Objective: a volume per atom of 12.6 Å³ ± 0.4 Å³ among 10 crystals that contain zinc. Method: WC in SIESTA, one candidate per run. For guidance, the mean atomic mass of each candidate is known and tabulated here.

| candidate | structure | mean atomic mass (u) |
|---|---|---|
| ZnO | rock salt | 41 |
| Zn4TeS3 | P-43m | 61 |
| Mg3Zn5O8 | Pm | 33 |
| Zn2Al3 | P-3m1 | 42 |
| Ba2ZnB2O6 | R-3m | 42 |
| LaZn2InAs | P4/nmm | 92 |
| Zn2Cd3Te5 | R3m | 111 |
| Zn5Se4S | I-4m2 | 67 |
| ZnAg2SnS4 | Aem2 | 66 |
| CaZn2Cu3 | Cmmm | 60 |

Among crystals that contain zinc, a higher mean atomic mass has mostly gone with a larger volume per atom in earlier results, and the search uses this to choose the next candidate.

The first candidate is ZnAg2SnS4. Its volume per atom comes out as 22.8 Å³.

Too high. Moving to a lower mean atomic mass, Mg3Zn5O8 (33 u) is calculated and yields 12.4 Å³.

This crystal meets the target, and no further candidates need to be checked.